For SrTi2PbO6 (I-42m), the strain along [001] under uniaxial stress is sought at which the volume per atom comes to 12.252 Å³, with a tolerance of 0.007 Å³. Each run uses SevenNet-l3i5+D3(BJ) as implemented in SevenNet. The available runs are restricted to the settings 0, +1, +2 and +3 %.

The first run, at 0 %, gives 12.109 Å³.

As the current value is too low and stretching a crystal usually gives it more volume, the search moves to +1 %. The result there is 12.156 Å³.

The last two results, joined by a straight line, reach the target at roughly +3.0 %. At +3 %, the nearest available setting, the result is 12.254 Å³.

With this result the target of 12.252 Å³ is met within the tolerance, and the search ends.